Calculations with PBEsol in the unnamed code determine the pressure at which the density of ZrB2 (P6/mmm) comes to 6.430 g/cm³, within 0.010 g/cm³. The available settings are limited to 0, 2.5, 5 and 10 GPa.

A first calculation at 5 GPa yields 6.320 g/cm³. It is known that pressure raises the density. The value so far being too low, 10 GPa was chosen next and gave 6.434 g/cm³. This meets the target of 6.430 g/cm³ within the tolerance, and the search stops after two runs. The runs, interpolated, put exactly 6.430 g/cm³ at about 9.82 GPa.